**Tuning the electron affinity of LuYCl6 (single layer) by biaxial strain in its plane**

For LuYCl6 (single layer), the electron affinity should reach 3.14 eV, give or take 0.01 eV. The setting varied is the biaxial strain in its plane, and each run uses PBEsol in the unnamed plane-wave code. Runs are available only at the following settings: 0, +0.75, +1.5 and +3 %.

The search starts at +0.75 %, which gives 3.17 eV. That is too high. One run does not show which way to go, so a second run follows at 0 %. It gives 3.20 eV. A straight line through the last two runs reaches the target at about +1.50 %. The nearest available setting is +1.5 %, which gives 3.14 eV. That is within the tolerance of the target, so the search ends after three runs in total.